# A target mean nearest-neighbour distance among crystals of space group P-43m

The search covers 10 crystals of space group P-43m and seeks a mean nearest-neighbour distance of 2.288 Å, within 0.020 Å. The mean nearest-neighbour distance of each candidate is calculated separately with revTPSS in VASP.

The candidates and their known mean atomic mass are listed in the table below.

| candidate | mean atomic mass (u) |
|---|---|
| Nb4Fe4SbAs3 | 78.5 |
| Si3Ge4Sn | 61.7 |
| Si5Ge3 | 44.8 |
| TaCu3S4 | 62.5 |
| VCu3S4 | 46.2 |
| In4Sb3P | 106.9 |
| NbCu3S4 | 51.5 |
| Ge5Sn3 | 89.9 |
| Sc3BePS4 | 33.7 |
| Cd3HgTe4 | 131.0 |

Earlier results for crystals of space group P-43m show that those with a higher mean atomic mass mostly have a larger mean nearest-neighbour distance. This guides the choice of candidates. The first candidate is Si5Ge3, with a mean nearest-neighbour distance of 2.380 Å. Because the result is too high, Sc3BePS4 is calculated next. Its mean atomic mass of 33.7 u is lower, and it yields 2.295 Å. With this result the search for a crystal matching 2.288 Å is complete.